In this example we want to find the biaxial strain in the (001) plane at which the volume per atom of AlFe (CsCl type) comes to 12.18 Å³, within 0.02 Å³. We answer this with calculations using PBE in GPAW 26.7.0. Only -2, -1, 0, +1 and +2 % are available as settings for the runs, and any answer must be chosen from among them.

To get started, we calculate at 0 % and obtain 11.98 Å³. Because the current value is too low, we need to push it the other way. Here a basic physical fact helps: stretching a crystal usually gives it more volume. Following it, we choose +1 % and obtain 12.08 Å³. A straight line through the last two runs reaches the target at about +2.0 %. The nearest setting available is +2 %, and it gives 12.19 Å³. The result lies within the tolerance, which means the search is finished. Reaching 12.18 Å³ took three runs.